For SiO2 (C2) I look for the strain along [010] under uniaxial stress that brings the uniaxial stress to -0.7 GPa within 0.1 GPa. The runs are BKS calculations done in LAMMPS 22 Jul 2025. For this question I am restricted to runs at -2, -1, +1 and +2 %.

The first run, at -2 %, gives -1.4 GPa. I next try +1 %, because the current value is too low and more stretching needs more tensile stress. The run gives 0.7 GPa. From the last two runs, a straight line points to about -1.0 %. At -1 %, the nearest available setting, the result is -0.7 GPa. The result falls inside the tolerance, and I stop the search at this point.

The following table collects the runs I have described, kept in the order I ran them.

\begin{tabular}{lr}
\hline
strain (\%) & uniaxial stress (GPa) \\
\hline
-2 & -1.4 \\
1 & 0.7 \\
-1 & -0.7 \\
\hline
\end{tabular}